# Determination of the strain along [0001] under uniaxial stress that gives MgCd5S6 (P31m) a specified mean nearest-neighbour distance

For MgCd5S6 (P31m), the strain along [0001] under uniaxial stress is varied until the calculated mean nearest-neighbour distance equals 2.5308 Å within 0.0004 Å. All runs use PET-OMat-S in UPET 0.3.1. Calculations are available only at the following settings: 0, +1, +2 and +3 %.

The search begins at 0 %, which gives 2.5282 Å.

With the result too low, the next setting is chosen on the side indicated by physics: stretching a crystal usually moves its atoms apart. The run at +1 % returns 2.5309 Å. The result agrees with the target of 2.5308 Å within the tolerance, so no further runs are needed.